The biaxial strain in the (10-10) plane at which the mean nearest-neighbour distance of CrSb (NiAs type) reaches 2.7500 Å, within 0.0006 Å, is sought. It is determined by calculations with PET-OMat-S in UPET 0.3.1. No settings other than 0, +1.2, +2.4 and +3.6 % are available for runs.

The first run, at 0 %, gives 2.7431 Å.

The current value being too low, the next setting is taken on the side indicated by the fact that stretching a crystal usually moves its atoms apart. At +2.4 %, 2.7498 Å is found.

Agreement with the target within the tolerance is reached, and the search is closed, two runs having been made.